### Biaxial strain in the (0001) plane as a handle on the volume per atom of ZnSnO3 (R32)

We look for the biaxial strain in the (0001) plane at which ZnSnO3 (R32) has a volume per atom of 11.42 Å³, within 0.02 Å³, using SevenNet-l3i5 in SevenNet 0.13.0. Keep in mind that runs can be done only at -3.6, -2.4, -1.2 and 0 %.

Starting at 0 %, we get 11.92 Å³. The current result is too high. We know that stretching a crystal usually gives it more volume, so we move to −2.4 %, and the value there is 11.59 Å³. A straight line through the last two runs reaches the target at about −3.6 %. The nearest available setting is −3.6 %, which gives 11.43 Å³. The result lies within the tolerance, and the search is done after three runs.